**Shear strain between [001] and [010] as a control on the mean nearest-neighbour distance of HfSi2Ge4SnO16 (C2/m)**

We ask at which shear strain between [001] and [010] the mean nearest-neighbour distance of HfSi2Ge4SnO16 (C2/m) reaches 1.8622 Å, within 0.0005 Å, and answer this with calculations using PBEsol in VASP 6.6.1. We restrict the runs to 0, +1.5, +3 and +4.5 %, and no intermediate settings are computed.

At +4.5 %, the first calculation yields 1.8587 Å. Because the opening run already sits at the end of the range and falls short of the target, the search can only continue in one direction. The next run uses +1.5 % and yields 1.8654 Å. The two most recent runs define a straight line that meets the target at about +2.9 %. The run at +3 %, the nearest available setting, gives 1.8621 Å. The value now falls within the tolerance, which ends the search after three runs.